Target: a minimum optical phonon frequency of 61.71 cm⁻¹, within 1.00 cm⁻¹, among 10 crystals of space group Amm2 that contain arsenic. Candidates are calculated sequentially with r2SCAN in the unnamed plane-wave code. Each candidate's mean nearest-neighbour distance has already been calculated. The values are summarised in the table below.

| candidate | mean nearest-neighbour distance (Å) |
|---|---|
| Ga4AsP3 | 2.370 |
| Ga3InAs4 | 2.476 |
| In4SbAs3 | 2.669 |
| Al4SbAs3 | 2.486 |
| Al3InAs4 | 2.476 |
| Al2In2As3P | 2.476 |
| Ga4SbAs3 | 2.477 |
| AlGa2InAs4 | 2.477 |
| Al4As3P | 2.418 |
| Ga3AlAs4 | 2.454 |

The search draws on a trend seen in earlier results for crystals of space group Amm2 that contain arsenic, where a larger mean nearest-neighbour distance mostly comes with a lower minimum optical phonon frequency.

First, Ga4AsP3 is calculated, giving 72.79 cm⁻¹. As the value exceeds the target, a crystal with a larger mean nearest-neighbour distance is chosen next. This is Al4As3P, at 2.418 Å, and the result is 79.88 cm⁻¹. This goes against expectation: Al4As3P brings the value further from the target, so factors other than the mean nearest-neighbour distance play a part. The search proceeds. Since the value is too high, Al4SbAs3 is tried next because of its larger mean nearest-neighbour distance of 2.486 Å. Its result is 61.98 cm⁻¹. The value is close enough to 61.71 cm⁻¹, so this is the crystal required.